At which pressure does KI (rock salt) reach a mean nearest-neighbour distance of 3.4453 Å, within 0.0200 Å? Runs with PBEsol in Quantum ESPRESSO answer this. Only 0, 1.5, 3 and 4.5 GPa are open for calculation.

At 0 GPa the result is 3.5022 Å. Current result: too high. Because pressure usually brings the atoms closer together, 3 GPa is the setting to try next. The run gives 3.3166 Å.

A straight line through the last two runs reaches the target near 0.9 GPa. Nearest available setting 1.5 GPa gives 3.3914 Å. The target of 3.4453 Å is bracketed by the neighbouring settings 0 GPa and 1.5 GPa, yet both results miss the tolerance. The nearer one is 1.5 GPa, giving 3.3914 Å. A straight line between them reaches 3.4453 Å at about 0.8 GPa. No available setting meets the target.